**Finding the pressure that gives TaNb3AsP3 (Cm) a chosen mean nearest-neighbour distance**

For TaNb3AsP3 (Cm), which pressure gives a mean nearest-neighbour distance of 2.507 Å, to within 0.003 Å? Calculations with PBEsol, run in VASP, will tell us. Calculations are possible at 0, 5, 10, 15 and 20 GPa, but not at any setting in between.

A first run at 15 GPa yields 2.474 Å. At this stage the value is too low. We know that pressure usually brings the atoms closer together, so we move to 5 GPa and obtain 2.507 Å. The target of 2.507 Å is met within the tolerance, and the search ends here.